Which of 12 crystals of space group Pm has a minimum direct gap of 0.8 eV, within a tolerance of 0.1 eV? To answer this, the minimum direct gap is computed for each candidate in turn with PBE in Quantum ESPRESSO. For each candidate the volume per atom is known from prior calculations, as set out below.

| candidate | volume per atom (Å³) |
|---|---|
| AlGa3In2N6 | 12.963 |
| Al2BAsN4 | 9.811 |
| Al7InN8 | 11.243 |
| SiGeSn2O8 | 10.679 |
| AlGaB2N4 | 8.561 |
| GeSn2N4 | 15.402 |
| Si2GeSnO8 | 9.537 |
| WSnO5 | 13.943 |
| Al2AsP | 22.162 |
| CaZnCd2O4 | 15.930 |
| Sc2AlGaN4 | 12.741 |
| Al2Ga6P7N | 19.522 |

Among crystals of space group Pm, previous calculations indicate that a larger volume per atom generally accompanies a smaller minimum direct gap. The search is directed accordingly. Starting with SiGeSn2O8, the calculated minimum direct gap amounts to 1.2 eV. The value lies above the target. The next candidate is therefore Sc2AlGaN4, with a larger volume per atom of 12.741 Å³, and its calculation yields 2.7 eV. For Sc2AlGaN4, the result moved away from the target in spite of the rule of thumb. Evidently the volume per atom is not all that matters, and further candidates are considered. As the result is too high, Al2Ga6P7N is chosen next, its volume per atom of 19.522 Å³ being larger. It produces 0.8 eV. The result matches the target of 0.8 eV, so this crystal is the one sought, found after three runs.